This search looks among 10 crystals that contain silicon for one with a mean nearest-neighbour distance of 2.2872 Å, within 0.0400 Å. Candidates are calculated one by one with r2SCAN+SOC in the unnamed code. The following table lists the candidates with their mean atomic mass, known beforehand.

```
candidate     structure  mean atomic mass (u)
TiNb2SiC4          P3m1                  38.7
HfSiO4            F-43m                  45.1
PdMoSi2          P4/mmm                  64.6
BeCu2SiSeS3          Cm                  42.4
Ru4SiGe          P4/mmm                  84.2
CoSi               Pnma                  43.5
ZnAg2SiSe2S2         C2                  66.4
Si2SnO6            C222                  30.1
W3Si4            I4/mmm                  94.8
Si11C              P3m1                  26.7
```

For crystals that contain silicon, earlier results link the mean atomic mass and the mean nearest-neighbour distance. A higher mean atomic mass mostly means a larger mean nearest-neighbour distance. The choice of candidates follows this rule. The search begins with Si11C. Its mean nearest-neighbour distance is 2.2397 Å. The value falls short of the target. Si2SnO6, whose mean atomic mass is higher at 30.1 u, is calculated next. It gives 1.6450 Å. Against the rule of thumb, Si2SnO6 gives a value further from the target. The mean atomic mass does not tell the whole story. We continue. Since the value is too low, we move to a higher mean atomic mass. The candidate is PdMoSi2 (64.6 u), which gives 2.5941 Å. This is too high, so the next candidate has a lower mean atomic mass: CoSi, with 43.5 u. It gives 2.2649 Å. This crystal is the one we looked for. The search ends here.